**Finding the shear strain between [110] and [001] that gives Ni3Pt (Cu3Au type) the wanted mean nearest-neighbour distance**

The goal is a mean nearest-neighbour distance of 2.516 Å for Ni3Pt (Cu3Au type), within 0.002 Å. We vary the shear strain between [110] and [001] and calculate each setting with WC in Quantum ESPRESSO. We can run the calculations only at 0, +1.2, +2.4 and +3.6 %.

Our first run uses 0 % and returns 2.547 Å. We begin at the edge of the range and get a value that is too high. This leaves one direction open, so we continue with +1.2 % and obtain 2.536 Å. A straight line through the last two points meets the target at roughly +3.4 %. At +3.6 %, the nearest setting, we get 2.515 Å. That is within the tolerance, so no further runs are needed.

The table below lists every run described above, in the order we made them.

```
strain (%)  mean nearest-neighbour distance (Å)
0                                         2.547
1.2                                       2.536
3.6                                       2.515
```